Finding a crystal with a chosen band gap among crystals that contain silicon

Among 13 crystals that contain silicon, one with a band gap of 5.30 eV (tolerance 0.20 eV) is sought. Each candidate is calculated separately, AM05 in Quantum ESPRESSO 7.5. Geometry relaxation was done separately, with LDA.

Already available for all candidates is the mean atomic mass:

| candidate | mean atomic mass (u) |
|---|---|
| Li2SiGeO5 (Cc) | 21.6 |
| TiSi4C5 (R3m) | 22.0 |
| Si2SnO6 (C2) | 30.1 |
| Si2GeO6 (C222) | 25.0 |
| Si4SnC5 (R3m) | 29.1 |
| Li2Si2O5 (Ccc2) | 16.7 |
| WSi2 (I4/mmm) | 80.0 |
| TiSi8SnC10 (Pm) | 25.6 |
| Hf3TiSi2C6 (P31m) | 59.3 |
| HfSi2O6 (C222) | 36.7 |
| ZrTiSi3Ge (C2) | 49.3 |
| Zr2TiSiO8 (Pmm2) | 32.2 |
| HfSiC2 (P3m1) | 57.6 |

Among crystals that contain silicon, a higher mean atomic mass has mostly gone with a smaller band gap in earlier results. The search uses this to pick candidates.

The search starts at Li2SiGeO5, which gives a band gap of 4.41 eV.

The result is too low. Moving to a lower mean atomic mass, Li2Si2O5 at 16.7 u gives 5.49 eV.

Li2Si2O5 is within tolerance (5.49 eV). Total: two runs.